Choosing the biaxial strain in the (0001) plane that gives Zr2AlN (P6_3/mmc) a target strain normal to the plane

At which biaxial strain in the (0001) plane does Zr2AlN (P6_3/mmc) reach a strain normal to the plane of -0.71 %, within 0.10 %? This is answered with PBE calculations in VASP. Only the settings -2, -1, +1 and +2 % are available for calculation.

A first calculation at -2 % gives 1.53 %. The search has so far given a value that is too high. We used the fact that a crystal that is stretched in a plane usually gets thinner across it to choose the next setting. That setting is -1 %. The result is 0.76 %.

Drawing a straight line through the last two runs gives about +0.9 %. At +1 %, the nearest available setting, the result is -0.70 %. The deviation from -0.71 % is within the tolerance. In total, the search took three runs.